### Locating the biaxial strain in the (0001) plane at which SiGeC (P-3m1) attains a given density

At what biaxial strain in the (0001) plane does the density of SiGeC (P-3m1) reach 4.46 g/cm³, within 0.01 g/cm³? We answer this with rev-vdW-DF2 calculations in VASP. Runs are limited to -3.6, -2.4, -1.2 and 0 %, and no intermediate settings are available.

The initial calculation at 0 % yields 4.16 g/cm³.
So far the value is too low. It is known that stretching a crystal usually lowers its density. The search therefore moves to -1.2 %, which gives 4.26 g/cm³.
Drawing a straight line through the two most recent points gives about -3.6 % for the target. The closest setting we can use is -3.6 %, and it yields 4.46 g/cm³.
The target value is thus reached within the tolerance, and the search ends at this point.